The task: find the biaxial strain in the (110) plane at which TaVSi2As2 (P4mm) has a density of 7.953 g/cm³, give or take 0.020 g/cm³. Each trial is a PET-OMAD-S calculation run in UPET 0.3.1. Only the settings 0, +1.2, +2.4 and +3.6 % are open to us, so we work with these.

Run one is at +3.6 % and yields 7.637 g/cm³.

So far the result is too low. Here it helps that stretching a crystal usually lowers its density. Following that, we move to +1.2 %, which gives 7.944 g/cm³. That is within the tolerance of the target, so no further runs are needed.